Determination of the biaxial strain in the (010) plane that sets the volume per atom of Nb2O5 (Pmm2)

The task is to find the biaxial strain in the (010) plane at which the volume per atom of Nb2O5 (Pmm2) reaches 13.357 Å³, within 0.030 Å³. This is determined by calculations with PET-OMat-S in UPET. Settings other than -1.6, -0.8, 0, +0.8 and +1.6 % cannot be run.

The search starts at −1.6 %, with a result of 12.756 Å³.
So far the value is too low. It is known that stretching a crystal usually gives it more volume. The next setting is therefore −0.8 %, which gives 12.899 Å³.
The linear estimate is +1.76 %. The next run is therefore at +1.6 %, and it gives 13.343 Å³.
This is within the tolerance, and the search ends.

All runs are summarised below in the order of execution.

```
strain (%)  volume per atom (Å³)
−1.6                      12.756
−0.8                      12.899
1.6                       13.343
```